# Band gap of TeO3 (R-3c) as a function of biaxial strain in the (10-10) plane

For TeO3 (R-3c), the band gap is to be brought to 3.2 eV, within 0.1 eV, by choice of biaxial strain in the (10-10) plane. Each run is a calculation with HSE06 in the unnamed plane-wave code. The crystal structures had been relaxed with r2SCAN beforehand. Runs can be carried out at -1.6, -0.8, 0, +0.8 and +1.6 % and at no other setting.

A first calculation at 0 % returns 2.9 eV.

The value is too low, and the direction is not yet known. A second run at -1.6 % gives 3.2 eV.

This meets the target 3.2 eV within the tolerance. The search ends, having taken two runs.